PtSnS4 (single layer): biaxial strain in its plane needed for a given mean nearest-neighbour distance

At which biaxial strain in its plane does PtSnS4 (single layer) have a mean nearest-neighbour distance of 2.4194 Å? Tolerance 0.0010 Å. Runs use PBEsol in VASP. We can compute at 0, +1.2, +2.4 and +3.6 % and at no other settings.

Initial setting 0 %. Got 2.4111 Å. Value too low at this point. Stretching a crystal usually moves its atoms apart, so we try +1.2 % next. The run gives 2.4189 Å. The result is within the tolerance. The search is finished after two runs.